Calculations with r2SCAN+rVV10 in the unnamed code were used to establish at which number of layers the band gap of SnO (Pmn2_1) comes to 2.413 eV, with a tolerance of 0.050 eV. No settings other than 1, 2, 3 and 4 layers are accessible in the calculations.

The first run, at 4 layers, gave 1.919 eV.

The first run was made at the extreme end of the available settings, and its result was too low. Only settings on one side therefore remain, and 3 layers was taken next. It gave 2.110 eV.

This moved towards the target without reaching it. Continuing in the same direction, 2 layers gave 2.402 eV.

This is within the tolerance of the target, and the search was ended after three runs.